# Searching among crystals of space group Cm that contain selenium for a target band gap

This section seeks, among 11 crystals of space group Cm that contain selenium, one whose band gap is 1.74 eV within 0.06 eV. Each candidate is calculated in turn with HSE06@PBE in GPAW 26.7.0. The crystal structures had been relaxed beforehand with PBE.

The mean atomic mass is already known for every candidate and is listed below.

| candidate | mean atomic mass (u) |
|---|---|
| Mg2Zn2TeSe3 | 68 |
| Mg2Cd2TeSe3 | 80 |
| Sn4Se5S3 | 80 |
| TaNbSe5 | 96 |
| Zn2Cd3TeSe4 | 91 |
| Cs4SnPbSe6 | 111 |
| Mg3Zn2Cd3Se3S5 | 59 |
| ZnCdPb3Se5 | 119 |
| Mg2Hg2TeSe3 | 102 |
| SbAs3Te5Se | 106 |
| Zn4SeS3 | 55 |

Within crystals of space group Cm that contain selenium, earlier results show that the band gap is mostly smaller where the mean atomic mass is higher. This tendency guides the selection. Starting with Mg2Zn2TeSe3, the calculation gives 2.24 eV. The result is too high, so the next candidate should have a higher mean atomic mass: Mg2Cd2TeSe3, at 80 u, which gives 1.73 eV. With this result inside the tolerance, the search among crystals ends after two runs.